Screening crystals that contain cobalt for a given density

We look for a density of 10.9 g/cm³, within 0.1 g/cm³, among 15 crystals that contain cobalt. Each candidate is calculated in turn with EAM in LAMMPS.

The table below gives the known mean atomic mass of each candidate.

```
candidate    structure  mean atomic mass (u)
Fe2Co3Ag3         P4mm                 76.51
FeCoNi2          F-43m                 58.04
Co9PdPt2        P4/mmm                 85.58
AlFe3Co4         Im-3m                 53.78
FeCo2Pd           P2/m                 70.03
Co2Ni2Pt          R-3m                 86.07
FeCo3Ni             Cm                 58.27
FeCoNi4Pt3          Cm                103.87
CoNi2Pd           Pmm2                 70.68
Fe2CoPd           Pmmm                 69.26
CoAg              P2/m                 83.40
Fe3Co2Ni3        P-4m2                 57.69
Co5Pd            P-6m2                 66.85
Fe3Co2Ni2           Cm                 57.54
Fe3Co4Ni4Pt       Pmm2                 69.43
```

In previous results for crystals that contain cobalt, the density is mostly higher when the mean atomic mass is higher. That trend guides which candidate to try.

The search begins with FeCoNi2, whose density is 8.5 g/cm³.

Too low, so a higher mean atomic mass is wanted next. Fe2Co3Ag3, with 76.51 u, gives 9.3 g/cm³.

The value falls short, so the next choice is Co2Ni2Pt, with a higher mean atomic mass of 86.07 u. It comes out at 12.1 g/cm³.

A linear estimate through the last two points gives a mean atomic mass of about 81.97 u. The remaining crystal closest to that is CoAg, at 83.40 u. It comes out at 9.7 g/cm³.

Since the value lies below the target, we take Co9PdPt2, whose mean atomic mass is higher at 85.58 u. Its result is 11.8 g/cm³.

No crystal was found. Over five runs, the results narrowed the expected mean atomic mass to the range from 83.40 u to 85.58 u, and the rule used for the search points to the same range. None of the remaining candidates has a mean atomic mass there. Co9PdPt2 came closest, with 11.8 g/cm³.